# On the biaxial strain in its plane required for a given mean nearest-neighbour distance of HfBrN (single layer)

The task is to find the biaxial strain in its plane at which the mean nearest-neighbour distance of HfBrN (single layer) reaches 2.3295 Å, within 0.0009 Å. This is answered by calculations with PBEsol in GPAW. Only the settings 0, +1, +2 and +3 % are available for the runs.

A first run is made at 0 %. It gives 2.3236 Å. It is known that stretching a crystal usually moves its atoms apart. As the value so far is too low, the next setting lies on the side this indicates, and the run at +2 % gives 2.3350 Å. A straight line through the last two runs reaches the target at about +1.0 %. The nearest available setting is +1 %, which gives 2.3289 Å. The target is thus met within the tolerance, and the search concludes after three runs.

All of the runs discussed above appear in the following table, in chronological order.

```
strain (%)  mean nearest-neighbour distance (Å)
0                                        2.3236
2                                        2.3350
1                                        2.3289
```